Which strain along [001] under uniaxial stress gives PtSi (Pnma) the volume per atom we want?

The task is to find the strain along [001] under uniaxial stress at which PtSi (Pnma) has a volume per atom of 14.816 Å³, within 0.007 Å³. I use PET-OMAD-S in UPET 0.3.1 for the calculations. You can choose among -1.6, -0.8, 0, +0.8 and +1.6 %, since these are the settings at which runs can be done.

I begin with 0 %, which yields 14.871 Å³. The current result is too high. I use the fact that stretching a crystal usually gives it more volume to choose the side, and run −1.6 %. The result is 14.800 Å³. The target lies between the results at −1.6 % and 0 %, so I try −0.8 %, which lies between them. It gives 14.835 Å³. Neither −1.6 % nor −0.8 % gives a result within the tolerance, although they are neighbours and 14.816 Å³ lies between their results. There is no setting in between to try. The closest is −1.6 %, at 14.800 Å³, and a straight line between the two results suggests about −1.23 %.

All runs from this section appear in the table below, in the same order as I made them.

```
strain (%),volume per atom (Å³)
0,14.871
-1.6,14.800
-0.8,14.835
```